For PbTe (rock salt), we search for the biaxial strain in the (001) plane that brings the band gap to 0.66 eV, accepting any result within 0.01 eV. All runs use PBEsol in Quantum ESPRESSO. Runs are available at -1.5, 0, +1.5 and +3 % and at no other settings.

We begin at 0 % and obtain 0.61 eV. Since the result is below the target and one run gives no direction, we add a run at +1.5 %, which yields 0.66 eV. That is within the tolerance, and the search stops here, after two runs in total.